We search 16 crystals of two elements for a volume per atom of 11.52 Å³. The tolerance is 1.00 Å³. Candidates are calculated one at a time with PBE in VASP.

We already know the mean atomic mass of every candidate. It is listed below:

```
candidate           mean atomic mass (u)
TaH4 (P4_2/nmc)                     37.0
K3C (P6/mmm)                        32.3
CoSi (P2_13)                        43.5
CdTe (P4_322)                      120.0
Be2C3 (Pm-3m)                       10.8
ZrBr3 (C2/m)                        82.7
In6O (P-31m)                       100.7
NbTe (CsCl type)                   110.3
In2O3 (Ia-3)                        55.5
MgH2 (cubic Laves)                   8.8
TaF4 (F-43m)                        51.4
In2P (P3_121)                       86.9
Mo2Sn3 (Pm-3m)                     109.6
CsRu (Fd-3m)                       117.0
SnH (P4/nmm)                        59.9
Ta2H (F-43m)                       121.0
```

The trend holds within crystals of two elements. Earlier results link a higher mean atomic mass to a larger volume per atom in most cases. So the mean atomic mass guides the choice.

1. The first candidate is Mo2Sn3. Its volume per atom comes out as 27.24 Å³.
2. Above the target, so we move to a lower mean atomic mass. SnH (59.9 u) yields 16.44 Å³.
3. Drawing a straight line through the last two results gives about 37.3 u for the mean atomic mass. Of those left, TaH4 (37.0 u) is nearest: 9.04 Å³.
4. The linear estimate from the last two results is a mean atomic mass of about 44.7 u. Among the remaining candidates, CoSi is nearest, with 43.5 u. The result is 10.87 Å³.

This is the crystal we were looking for. Its result matches the target, 11.52 Å³.